This section searches 8 crystals of space group C2/m that contain oxygen for one with a band gap of 1.688 eV within 0.050 eV. Each candidate's band gap is calculated in turn with PBEsol+U, using VASP. Prior to these calculations, all structures had been relaxed using PBEsol.

Each candidate's mean atomic mass is known beforehand and is given in the table below.

\begin{tabular}{lr}
\hline
candidate & mean atomic mass (u) \\
\hline
Li2Cu2TeO6 & 33.14 \\
KCrO2 & 30.77 \\
CrAgO2 & 47.97 \\
MgZn2CdSn2O8 & 45.21 \\
CaMg2Hg3O6 & 65.54 \\
NaCrO2 & 26.75 \\
LiCrO2 & 22.73 \\
Mg2ZnHg3O6 & 67.65 \\
\hline
\end{tabular}

In earlier work on crystals of space group C2/m that contain oxygen, those with a higher mean atomic mass were mostly found to have a smaller band gap. Candidates are picked with this in mind.

1. Starting with KCrO2 gives a band gap of 2.870 eV.
2. The result lies above the target. The next choice, CrAgO2, has a higher mean atomic mass of 47.97 u and gives 1.695 eV.

With this the search is complete after two runs: this is the crystal required.